**Tuning the density of AlInFe2Co4 (R-3m) by biaxial strain in the (0001) plane**

This study addressed the biaxial strain in the (0001) plane required for a density of 7.75 g/cm³ in AlInFe2Co4 (R-3m), within 0.02 g/cm³. The density was calculated with SevenNet-l3i5 using SevenNet 0.13.0. Only the settings 0, +1.2, +2.4 and +3.6 % were available for the calculations.

At +2.4 %, the initial run resulted in 7.89 g/cm³.

The value obtained so far was too high. Since stretching a crystal usually lowers its density, the search moved to +3.6 %, which gave 7.76 g/cm³.

The result was accordingly accepted as matching the target of 7.75 g/cm³, and the search was stopped.